I ran PET-OMAD-S in UPET 0.3.1 to find the pressure at which TiAl3 (I4/mmm) reaches a minimum optical phonon frequency of 220 cm⁻¹. The tolerance was 1 cm⁻¹. The settings available to me are 0, 1.5, 3 and 6 GPa, and nothing in between.

Starting at 1.5 GPa, I got 205 cm⁻¹. The result falls short of the target. One run can't tell me which way to move, so I tried 0 GPa as well. It came out at 201 cm⁻¹.

The linear estimate from the last two runs is about 7.1 GPa. I used 6 GPa, the closest setting, and got 220 cm⁻¹. This is close enough to 220 cm⁻¹. The search ends after three runs.